Candidates: 8 crystals of two elements. Wanted: an elastic constant C13 of 87 GPa, allowing 3 GPa. Each is calculated in turn with revPBE+D3(BJ) in CP2K 2026.2. The candidates and their volumes per atom, known from earlier runs:

```
candidate  structure  volume per atom (Å³)
AlSb        wurtzite                  28.5
Bi2Te3          R-3m                  33.0
InN         wurtzite                  15.9
Bi2Se3          R-3m                  27.4
InTe        P6_3/mmc                  34.9
BN          wurtzite                   5.8
InSe        P6_3/mmc                  29.0
AlN         wurtzite                  10.2
```

Past results for crystals of two elements: where the volume per atom is larger, the elastic constant C13 is mostly lower. Choosing candidates on that basis.

Began with InTe and got 13 GPa.

Too low, so next a crystal with a smaller volume per atom: AlN (volume per atom 10.2 Å³), which gives 104 GPa.

Linear estimate from the last two results: target near a volume per atom of 14.8 Å³. Closest remaining candidate is InN (15.9 Å³). Result: 82 GPa.

Search finished after three runs with no match. On the present results and the search rule, the volume per atom wanted lies between 10.2 Å³ and 15.9 Å³. The untried candidates all fall outside that range. Of those calculated, InN came closest, at 82 GPa.